Calculations with PET-OMat-S in UPET were used to determine at which share of Ge replaced by Pb the formation energy of FeGe (P6/mmm) comes to -0.14 eV/atom, within 0.02 eV/atom. Runs are available at 0, 33.3, 66.7 and 100 % and at no other settings, which means the setting in question can only be one of these.

The initial run is made at 66.7 % and gives 0.22 eV/atom.

Being too high, this value calls for a second run to settle the direction, made at 0 % and giving -0.14 eV/atom. That is close enough to -0.14 eV/atom to fall within the tolerance, and no further runs were needed.